### Pressure as a control on the minimum direct gap of LaSc2SbO6 (R32)

Which pressure gives LaSc2SbO6 (R32) a minimum direct gap of 1.290 eV, within 0.006 eV? We answer this with r2SCAN calculations in VASP. We treat the settings as a discrete list: 0, 4, 8, 12 and 16 GPa. A run at any value outside this list is not possible.

The first run, at 0 GPa, gives 1.343 eV. Our first choice is the setting at one end of the range, and the result is too high. Only one side is left to search. We continue with 8 GPa, which gives 1.292 eV. That value lies close enough to the target, 1.290 eV, and we stop after two runs.